Calculations with MACE-MPA-0+D3(BJ) in MACE 0.3.16 are carried out on 13 crystals that contain oxygen, one at a time, to find one with a density of 2.14 g/cm³, within 0.20 g/cm³. Each candidate is listed below together with its mean atomic mass, which is already known.

```
candidate     structure  mean atomic mass (u)
SrHfO3             Pnma                 62.82
SiGeO4             C2/c                 27.45
NaLiN2O6            R-3                 15.39
HfTiSi2O8            P2                 34.21
SiCO4             F-43m                 17.35
CdAgPO4            Cmcm                 45.04
Cs3TaNb2O9         P4mm                 60.63
BaO2             I4/mmm                 56.44
LaYTaNbO8            C2                 52.47
SiGeO4           C222_1                 27.45
BaSrZr2O6         I-42m                 50.34
Zn2AlGa2InO8         Cm                 38.57
NaPO3              R-3c                 20.39
```

In earlier results for crystals that contain oxygen, those with a higher mean atomic mass have mostly shown a higher density. The search makes use of this relation when selecting candidates.

The first candidate is SrHfO3, whose density comes out as 7.64 g/cm³.

Being above the target, this result points to a crystal with a lower mean atomic mass. NaLiN2O6, whose mean atomic mass is 15.39 u, gives 2.28 g/cm³.

This crystal meets the criterion, and no further candidates need to be examined.